## Which biaxial strain in the (110) plane gives the target strain normal to the plane in Ba2ZrTiO6 (P4/mmm)

For Ba2ZrTiO6 (P4/mmm), the strain normal to the plane is to be brought to 0.6 % within 0.1 % by choosing the biaxial strain in the (110) plane. Runs use r2SCAN in VASP. Runs are possible only at -2, -1, +1 and +2 %.

The first run, at −2 %, gives 1.3 %.

−1 % is tried next because the value so far is too high and a crystal that is stretched in a plane usually gets thinner across it. The result is 0.6 %. That meets the target of 0.6 % within the tolerance, so no further runs are needed.